Aim of these runs: find the share of Se replaced by S at which the mean nearest-neighbour distance of Bi3SbSe6 (single layer) comes to 2.770 Å within 0.007 Å. Method: MACE-MPA-0, program: MACE. The settings available to me are 0, 8.3, 41.7, 91.7 and 100 %, and no others.

Starting point: 8.3 %, giving 2.846 Å. Too high. With a single run I cannot tell the direction, so I make a second run at 41.7 %, which gives 2.773 Å. The run at 41.7 % gives 2.773 Å, which meets the target. I stop here after two runs.